**Density of InP (wurtzite) as a function of share of In replaced by Al**

At which share of In replaced by Al does the density of InP (wurtzite) come to 3.7 g/cm³, within 0.1 g/cm³? Calculations with PET-OMAD-S in UPET 0.3.1 are used to answer this. Results can be obtained for 0, 16.7, 50, 83.3 and 100 %, and for no setting in between or beyond.

The first run, at 0 %, gives 4.8 g/cm³. The first run used the setting at one end of the range. Its value was too high. Only settings on one side are left, so 16.7 % is next. It gives 4.4 g/cm³. The linear estimate from the last two runs is about 46 %. The closest setting that can be run is 50 %, and it gives 3.7 g/cm³. The value falls inside the tolerance, which ends the search.